## MgZnF4 (Cmmm): solving for the strain along [010] under uniaxial stress at a given uniaxial stress

The task is to find the strain along [010] under uniaxial stress that puts the uniaxial stress of MgZnF4 (Cmmm) at 1.397 GPa, with a tolerance of 0.300 GPa. We calculate with LDA, using GPAW 26.7.0. The available settings are -1.6, -0.8, +0.8 and +1.6 %. There are no runs at any other setting.

At −0.8 %, the result is −1.543 GPa.
We know that more stretching needs more tensile stress. With the current value too low, that points to +0.8 %, and the run there gives 1.478 GPa.
That is within the tolerance, so the search stops here.
Between the runs, interpolation puts exactly 1.397 GPa at roughly +0.757 %.